Biaxial strain in the (0001) plane as a control parameter for the volume per atom of Pt2SnSb2Te6 (R3m)

This section determines which biaxial strain in the (0001) plane brings the volume per atom of Pt2SnSb2Te6 (R3m) to 28.66 Å³ within 0.03 Å³, using rev-vdW-DF2 in CP2K. Calculations are available only at -3, -2, -1 and 0 %.

Beginning at -2 %, the calculation returns 28.49 Å³. So far the value is too low. It is known that stretching a crystal usually gives it more volume. The next run accordingly used 0 % and obtained 28.84 Å³.

A straight line through the last two runs reaches the target at about -1.0 %. The nearest available setting is -1 %, which gives 28.66 Å³. This lies within the tolerance, and the search ends after three runs.